### Selection by volume per atom from crystals of space group P-3m1

The search covers 11 crystals of space group P-3m1. Volume per atom is calculated successively with PBEsol in VASP until a value within 0.70 Å³ of 24.41 Å³ is found. The following table lists the known mean atomic mass of each candidate.

| candidate | mean atomic mass (u) |
|---|---|
| Ge2Sb2Te5 | 114 |
| Mn | 55 |
| Y3Te2Se | 100 |
| Li2AuI3 | 99 |
| MgSn2Se3 | 83 |
| La2O3 | 65 |
| CaMn2P2 | 42 |
| CdI2 | 122 |
| MgPt2O3 | 77 |
| Ga2SbP3 | 59 |
| RbH3O2 | 20 |

Earlier results for crystals of space group P-3m1 show that those with a higher mean atomic mass mostly have a larger volume per atom. This guides the choice of candidates.

The first candidate is Ga2SbP3. Its volume per atom is 18.07 Å³. The result falls short of the target. The next choice, MgSn2Se3, has a higher mean atomic mass of 83 u and gives 24.56 Å³. This crystal is the one that was looked for.